### Biaxial strain in the (001) plane required for a target in-plane stress in ScAlN2 (P4/mmm)

At which biaxial strain in the (001) plane does the in-plane stress of ScAlN2 (P4/mmm) come to -5.219 GPa, within 0.900 GPa? Calculations with PET-MAD-S 1.6 in UPET answer this. Calculations can be run only at the following settings: -2, -1, +1 and +2 %.

We start at +2 %, which gives 8.032 GPa. With the result too high, the choice of the next setting follows from the fact that more stretching needs more tensile stress. Running +1 % gives 4.305 GPa.

The straight line through the last two points crosses the target at about -1.6 %. Running at -2 %, the closest available setting, gives -10.746 GPa. From the last two runs, a linear estimate places the target near -0.9 %. The run at -1 %, the nearest available setting, gives -4.989 GPa. This meets the tolerance, and no further runs are needed.